### Matching a target maximum zone-centre phonon frequency without LO shift among crystals that contain zinc

Among 10 crystals that contain zinc, we look for a crystal whose maximum zone-centre phonon frequency without LO shift equals 498.4 cm⁻¹ within 20.0 cm⁻¹. Each candidate is calculated in turn with SevenNet-0 in SevenNet.

We collect the bulk modulus of the candidates, taken from earlier calculations, in the following table.

| candidate | bulk modulus (GPa) |
|---|---|
| ZnGeTe2 (R-3m) | 47.57 |
| ZnCd2HgSe4 (P3m1) | 45.38 |
| Zn2SeS (P3m1) | 62.83 |
| MgZn2CdO4 (R3m) | 113.16 |
| Zn2SiSnAs4 (Ama2) | 52.04 |
| Mg6ZnO7 (I4/mmm) | 140.92 |
| CaZnCd2O4 (Pm) | 87.79 |
| ZnCdSnO4 (Imma) | 124.27 |
| Mg4Zn4Se3S5 (R3m) | 56.75 |
| YZn (CsCl type) | 60.65 |

In earlier results for crystals that contain zinc, the maximum zone-centre phonon frequency without LO shift is mostly higher where the bulk modulus is higher. This guides which candidate we examine next. A first calculation for Mg4Zn4Se3S5 gives 339.8 cm⁻¹. Since the result is too low, the next candidate has a higher bulk modulus. For CaZnCd2O4 (87.79 GPa), we obtain 475.9 cm⁻¹. Being below the target, this points to a crystal with a higher bulk modulus, and MgZn2CdO4, at 113.16 GPa, yields 564.0 cm⁻¹. Search terminated without result. From the results so far and the search rule, the sought crystal should have a bulk modulus between 87.79 GPa and 113.16 GPa. None of the untried candidates falls in this interval. Closest value obtained: 475.9 cm⁻¹, for CaZnCd2O4.